For Ti3SbO2 (P-3m1), the pressure is varied until the lattice parameter a is within 0.0030 Å of 3.0097 Å. All runs use PBEsol in VASP 6.6.1. Calculations are available only at 0, 3, 6, 9 and 12 GPa.

The first run, at 0 GPa, gives 3.0720 Å.
3 GPa is chosen next. The value so far is too high, and pressure usually shortens the lattice parameters. The run with 3 GPa gives 3.0543 Å.
The change was in the right direction but short of the target. At 6 GPa, the result is 3.0375 Å.
A linear estimate based on the last two runs gives 11.0 GPa. The closest available setting is 12 GPa. It yields 3.0088 Å.
The result matches 3.0097 Å within the tolerance. The search ends after four runs.

Table of runs, in the order performed:

```
pressure (GPa)   a (Å)
0               3.0720
3               3.0543
6               3.0375
12              3.0088
```